Among 12 crystals of space group Pmn2_1, the aim is to find one with a band gap of 2.0 eV, within 0.1 eV, calculating one candidate at a time with G0W0@PBE in VASP 6.6.1. Structural relaxation had already been done with PBEsol, and the calculations use those structures. Already known for all candidates, the mean atomic mass is collected in the table below.

| candidate | mean atomic mass (u) |
|---|---|
| Al2SbAs | 62.7 |
| OsSnO | 108.3 |
| Ga2AsP | 61.3 |
| Al2SeS | 41.2 |
| FePI | 71.2 |
| OsSnS | 113.7 |
| OsSnTe | 145.5 |
| AlInP2 | 50.9 |
| Sb2SeSI2 | 101.4 |
| OsSnSe | 129.3 |
| FeTeS | 71.8 |
| Ga2SeS | 62.6 |

As earlier results for crystals of space group Pmn2_1 show, those with a higher mean atomic mass tend to have a smaller band gap, which serves as a guide in choosing candidates.

A first calculation for Al2SeS yields 2.7 eV.

Next comes FeTeS, chosen for its higher mean atomic mass of 71.8 u because the last result was too high, and it yields 0.7 eV.

A straight line through the last two results puts the target at a mean atomic mass of about 51.9 u. Of the candidates left, AlInP2 comes nearest at 50.9 u, and it gives 2.0 eV.

This crystal is therefore the one that was sought.